Here the question is which of 8 crystals of four elements gives an effective hole mass of 0.23 mₑ. A deviation of 0.03 mₑ is allowed. The effective hole mass is calculated candidate by candidate, using HLE17 in VASP 6.6.1. A separate method was used for the structures. They were relaxed with HSE06 first.

The minimum direct gap of every candidate is known from earlier calculations. Here they are.

```
candidate          minimum direct gap (eV)
AlGaAu2Se4 (I-4)                       0.5
Al2Cu2SeS3 (C2)                        2.6
Ba2AgSbO6 (I4/m)                       1.0
Ba3ZnP2O (P4/mmm)                      1.5
AlCdSbSe (R3m)                         1.2
Mg2ZnCdTe4 (Cm)                        2.1
GaCdSbSe (R3m)                         0.4
AlGaCu2Se4 (I-4)                       1.3
```

Among crystals of four elements, a larger minimum direct gap mostly goes with a larger effective hole mass. Earlier results show this. We use it to pick the next candidate.

The first calculation is for AlGaCu2Se4. It gives an effective hole mass of 0.50 mₑ. The result is above the target. A crystal with a smaller minimum direct gap is needed. Ba2AgSbO6 has a minimum direct gap of 1.0 eV, and it gives 2.54 mₑ. Against the rule of thumb, Ba2AgSbO6 moved the result away from the target. The minimum direct gap is not the only factor. The search continues. Since the result is above the target, I picked GaCdSbSe, with a smaller minimum direct gap of 0.4 eV, and got 0.08 mₑ. A linear estimate points to a minimum direct gap of roughly 0.4 eV. Of the remaining crystals, AlGaAu2Se4 is closest, with 0.5 eV. The calculation gives 0.24 mₑ. The value lies within the tolerance. The crystal we wanted has been found.